Adjustment of strain along [010] under uniaxial stress to reach a prescribed volume per atom for CuAuSn2 (Pnnm)

For CuAuSn2 (Pnnm), the strain along [010] under uniaxial stress giving a volume per atom of 21.618 Å³ within 0.010 Å³ is located with MACE-MPA-0 calculations in MACE 0.3.16. Only -2, -1, 0, +1 and +2 % are supported as settings for new runs.

Starting at 0 %, the result is 21.683 Å³. It is known that stretching a crystal usually gives it more volume. With the current value too high, -1 % was therefore chosen next, and 21.624 Å³ was obtained. This is within the tolerance, and the search ends.